# LuAl2BiO6 (P4/mmm): choosing the pressure to reach a given mean nearest-neighbour distance

The question here is at which pressure the mean nearest-neighbour distance of LuAl2BiO6 (P4/mmm) reaches 2.0090 Å, within 0.0020 Å. I answered it with PBE calculations in Quantum ESPRESSO. I could run the calculations only at the following settings: 0, 2.5, 5, 7.5 and 10 GPa.

At 10 GPa, the first calculation yielded 1.9855 Å.

The last result was too low, and because pressure usually brings the atoms closer together, the following run used 7.5 GPa. It returned 1.9927 Å.

The last two runs, joined by a straight line, point to about 1.8 GPa. I therefore calculated at 2.5 GPa and obtained 2.0081 Å.

This is within the tolerance, so the search ended there after three runs.